Target: a volume per atom of 11.279 Å³ for Cu (fcc), within 0.009 Å³. Setting: biaxial strain in the (001) plane. Method: vdW-DF-cx in SIESTA 5.4.2. The available settings are limited to -2.4, -1.6, -0.8 and 0 %.

At 0 %, the first result is 11.383 Å³. The value so far is too high. Since stretching a crystal usually gives it more volume, the next run uses -0.8 %, which gives 11.333 Å³. A linear estimate from the last two runs points to about -1.66 %. The closest setting we can use is -1.6 %, and it gives 11.274 Å³. Close enough to 11.279 Å³, so no further runs are needed.